### A search of crystals that contain titanium for a target formation energy

This section shows how to search a set of 13 crystals that contain titanium for a formation energy of -3.129 eV/atom, within 0.100 eV/atom. The formation energy of each candidate is calculated in turn with PBEsol in VASP. Before we begin, it is helpful to see the volume per atom of each candidate. The values in the table come from earlier calculations.

```
candidate              volume per atom (Å³)
SrTiO3 (R-3c)                          11.8
TiNiS2 (Imm2)                          14.3
BaTiS3 (P6_3/mmc)                      21.8
BaSrHfTiO6 (P4mm)                      13.2
HfTiV2N4 (P2/m)                         9.4
TiCuMo (half-Heusler)                  17.2
TiNbAl2 (I-4m2)                        16.2
Hf3TiZnAu (Cm)                         18.5
Ba3Ti2O7 (Fmm2)                        14.0
Hf3TiO8 (P-4m2)                        10.5
ZrTiSi2N4O2 (P1)                       14.3
CaTi2SnO6 (P4/mmm)                     11.6
TiGa3 (I4/mmm)                         15.2
```

Within crystals that contain titanium, earlier results show that the formation energy is mostly higher when the volume per atom is larger. This observation guides the choice that follows. For the first run we choose SrTiO3, and obtain -3.286 eV/atom. We are below the target, so we look for a larger volume per atom. The choice falls on BaSrHfTiO6, with 13.2 Å³, which gives -3.352 eV/atom. This is a step in the wrong direction, although the rule of thumb suggested otherwise. The volume per atom is clearly not all that counts, as the case of BaSrHfTiO6 shows. Since the value is too low, the next candidate should have a larger volume per atom. We take Ba3Ti2O7 (14.0 Å³) and find -3.191 eV/atom. Since the value lies within the tolerance, this is the crystal we set out to find. In total the search required three runs.